**Finding the biaxial strain in the (0001) plane that gives BN (wurtzite) a target in-plane stress**

Runs with PET-MAD-S 1.6 in UPET 0.3.1 are used to find the biaxial strain in the (0001) plane at which the in-plane stress of BN (wurtzite) equals −36.73 GPa within 3.00 GPa. Calculations are available only at the following settings: -3, -1.5, +1.5 and +3 %.

Starting at +3 %, the run gives 27.02 GPa. The value so far is too high. Since more stretching needs more tensile stress, the next run moves to +1.5 %, which gives 14.46 GPa. The last two runs, joined by a straight line, point to about −4.6 %. The run at −3 %, the nearest setting, gives −35.92 GPa. This lies within the tolerance of the target, so the search ends after three runs.

For reference, the runs are repeated below in the sequence in which they were performed.

| strain (%) | in-plane stress (GPa) |
|---|---|
| 3 | 27.02 |
| 1.5 | 14.46 |
| −3 | −35.92 |